We ask at which pressure the lattice parameter a of Al6Sb2P3N (P3m1) reaches 3.7994 Å, within 0.0050 Å, and answer this with PET-OMAD-S calculations in UPET 0.3.1. Runs are available at 0, 1.5, 3, 4.5 and 6 GPa and at no other settings.

The first run, at 3 GPa, gives 3.8232 Å. The value so far is too high. Since pressure usually shortens the lattice parameters, the next run moved to 4.5 GPa, which gave 3.7974 Å.

The result falls within the tolerance, so this setting is the one we keep. By interpolation between the runs, the setting for exactly 3.7994 Å is about 4.38 GPa.